**Searching copper-doped crystals for a target substitution energy**

To find which of 13 copper-doped crystals reaches a substitution energy of 7.458 eV within 0.090 eV, the candidates are calculated one after another with the unnamed plane-wave code at the PBEsol level. Earlier calculations provide the distance to the site's neighbours for every candidate, as summarised below.

```
candidate    crystal structure                                                               defect  mean distance to neighbours (Å)
In2CoAu2                  P3m1                                           Cu-doped, cell of 30 atoms                             2.78
Zn3HgS4                  P-4m2  Cu-doped, +1.2% biaxial strain in the (001) plane, cell of 32 atoms                             2.28
MgZn4O5                 I4/mmm                                           Cu-doped, cell of 50 atoms                             2.13
LaAlO3                    R-3c                                           Cu-doped, cell of 70 atoms                             1.96
CrB                       Cmcm                                           Cu-doped, cell of 24 atoms                             2.19
TiCo2              cubic Laves                                           Cu-doped, cell of 24 atoms                             2.35
Ba3Zn2Au2P4              P-3m1                                           Cu-doped, cell of 44 atoms                             2.50
Al2Ni3                  P4/mmm                                           Cu-doped, cell of 40 atoms                             2.61
Al6NiPt3                  P3m1                                           Cu-doped, cell of 30 atoms                             2.66
CdO                  rock salt                                           Cu-doped, cell of 32 atoms                             2.20
Ti2Pt2SiGe               P-4m2                                           Cu-doped, cell of 24 atoms                             2.49
TaNi5                    F-43m                                           Cu-doped, cell of 24 atoms                             2.74
CdAg2SiS4               Pmn2_1                                           Cu-doped, cell of 32 atoms                             2.29
```

Earlier results for copper-doped crystals show that those with a larger distance to the site's neighbours mostly have a lower substitution energy, and this trend guided the choice of candidates. Cu-doped TiCo2 is taken as the first candidate and yields 0.645 eV. Too low a result leads next to Cu-doped LaAlO3, whose distance to the site's neighbours of 1.96 Å is smaller, and the calculation gives 7.399 eV. This crystal is therefore the one that was sought, and the search ended there.